**Minimum direct gap screening across crystals that contain zinc**

Among 14 crystals that contain zinc, I searched for a minimum direct gap of 1.4 eV within 0.1 eV, running PBE in VASP for one candidate at a time. Geometries come from an earlier relaxation with PBEsol.

The table lists the candidates and their mean atomic mass, which is known in advance.

| candidate | structure | mean atomic mass (u) |
|---|---|---|
| ZnSe2O5 | Pbcn | 37.9 |
| ZnF2 | rutile | 34.5 |
| La2TiZnO6 | Fm-3m | 48.7 |
| Zn2SiSnO6 | R3 | 37.4 |
| ZnCdHgTe3 | Imm2 | 126.9 |
| Zn2TeS | P3m1 | 72.6 |
| MgZnGe2O6 | R3 | 33.1 |
| ZnIn2O4 | spinel | 51.3 |
| Zn3CdTe4 | P6_3mc | 102.4 |
| Mg2Zn2CdS5 | R3m | 45.2 |
| ZnGeO3 | R-3 | 37.2 |
| Zn4SiSnO8 | I-4 | 38.3 |
| SrZnNF | P4/nmm | 46.5 |
| Mg2Zn3CdO6 | Cm | 37.8 |

Previous results for crystals that contain zinc say that a higher mean atomic mass mostly means a smaller minimum direct gap, at least within this group. The search relies on that. First candidate: Zn2SiSnO6, with a minimum direct gap of 2.6 eV. Above target, so the next candidate has a higher mean atomic mass: ZnIn2O4 at 51.3 u. It gives 1.4 eV. That is close enough to 1.4 eV to be within the tolerance, so this crystal is the one sought.